This search covers 13 crystals of space group P-6m2. The target formation energy is −1.5432 eV/atom, with a tolerance of 0.0600 eV/atom. One candidate at a time is calculated with WC, using SIESTA 5.4.2. For each candidate, earlier calculations provide the mean nearest-neighbour distance. The table collects these values.

| candidate | mean nearest-neighbour distance (Å) |
|---|---|
| MgNi4Ge | 2.3858 |
| Ca3SiTe | 3.0846 |
| InSb2P3 | 2.6724 |
| Zr6AlSiC4 | 2.3904 |
| SnSbF | 2.7931 |
| TaNbN2 | 2.2196 |
| Hf6AlSiC4 | 2.3578 |
| HfTaN2 | 2.2129 |
| Ti6AlSiC4 | 2.2095 |
| K2ZnCdAs2 | 2.8687 |
| Nb4Sb2O | 2.3967 |
| SnPF | 2.6018 |
| TaW2N3 | 2.1970 |

For crystals of space group P-6m2, earlier results link mean nearest-neighbour distance and formation energy. When the mean nearest-neighbour distance is larger, the formation energy is mostly higher as well. This guides the search.

1. First, HfTaN2 is calculated. Its formation energy is −1.7807 eV/atom.
2. This result is too low. A crystal with a larger mean nearest-neighbour distance is tried next. That is Hf6AlSiC4, with a mean nearest-neighbour distance of 2.3578 Å. It gives −0.9392 eV/atom.
3. A straight line through the last two results puts the target at a mean nearest-neighbour distance of about 2.2538 Å. Among the remaining candidates, TaNbN2 comes nearest, at 2.2196 Å. It gives −1.5540 eV/atom.

This is within the tolerance of the target. This crystal is the one we were looking for.